Which thickness of a film with (11-20) faces brings the mean nearest-neighbour distance of CoRh (WC type) to 2.485 Å, give or take 0.003 Å? The calculations below, done with PBE in Quantum ESPRESSO, settle it. As for the grid, it covers 4, 5.3, 6.6 and 8 Å and nothing in between, since no other settings could be run.

I began at 6.6 Å and got 2.478 Å. The result falls short, but one point can't tell which way to move. At 4 Å, the second run gives 2.410 Å. Moving that way didn't help, so the run goes to 8 Å instead. It gives 2.486 Å. At 8 Å, with 2.486 Å, the target of 2.485 Å is met. In total it took three runs.